## Finding the biaxial strain in the (110) plane at which VBi2AsO8 (I-4) reaches a given density

At what biaxial strain in the (110) plane does the density of VBi2AsO8 (I-4) reach 6.96 g/cm³, within 0.01 g/cm³? To be settled by PBE calculations in GPAW 26.7.0. Only -0.8, 0, +0.8 and +1.6 % can be run, and nothing else is available.

Run 1, at 0 %, gives 7.09 g/cm³. +1.6 % next, because the value is too high and stretching a crystal usually lowers its density. Result: 6.96 g/cm³. This is close enough to 6.96 g/cm³, so the search ends here, after two runs.